# Tuning the volume per atom of ZnSiO3 (Cm) by strain along [001] under uniaxial stress

Calculations with rigid-ion Morse in LAMMPS are used to determine the strain along [001] under uniaxial stress at which ZnSiO3 (Cm) has a volume per atom of 10.002 Å³, within 0.005 Å³. Calculations are available only at -2, -1, 0, +1 and +2 %, so the question can be answered only for these settings.

Starting at 0 %, the calculation returns 10.036 Å³. It is known that stretching a crystal usually gives it more volume. With the current value too high, the search therefore continues at −1 %, where the result is 10.014 Å³. According to a linear estimate from the last two runs, the target lies at about −1.5 %. A run at the nearest available setting, −2 %, gives 9.999 Å³. With this value inside the tolerance, no further runs are needed.

In order of execution, the runs are summarized in the table below.

\begin{tabular}{lr}
\hline
strain (\%) & volume per atom (Å³) \\
\hline
0 & 10.036 \\
-1 & 10.014 \\
-2 & 9.999 \\
\hline
\end{tabular}